### Finding a crystal with a set effective hole mass among crystals that contain caesium

Which of 9 crystals that contain caesium has an effective hole mass of 1.1 mₑ, within 0.1 mₑ? The effective hole mass is calculated with PW91 in SIESTA 5.4.2, one candidate at a time.

Band gap for each candidate, from earlier calculations:

```
candidate      structure  band gap (eV)
Cs2HgPdI3Cl3        Fmm2            0.9
Cs2Sn2Br3Cl3        Amm2            0.9
Cs2HgPdICl5         I4mm            1.0
Cs2Pb2Br3Cl3        Amm2            2.0
Cs3Cd2PbF9         P-3m1            3.3
Cs2SnPbBr3Cl3         Pm            1.3
Cs3CdPb2F9         P-3m1            3.8
Cs2CaHgF6          Fm-3m            3.7
Cs2S3             Cmc2_1            1.3
```

Within crystals that contain caesium, earlier results suggest that a larger band gap mostly means a larger effective hole mass. Candidates picked with that in mind.

1. Started with Cs2Pb2Br3Cl3. Its effective hole mass comes out at 0.3 mₑ.
2. Too low, so next a crystal with a larger band gap: Cs2CaHgF6 (band gap 3.7 eV), which gives 1.6 mₑ.
3. A straight line through the last two results puts the target at a band gap of about 3.0 eV. Nearest of those left is Cs3Cd2PbF9, at 3.3 eV, and it gives 1.1 mₑ.

Target reached: Cs3Cd2PbF9 gives 1.1 mₑ. Done in three runs.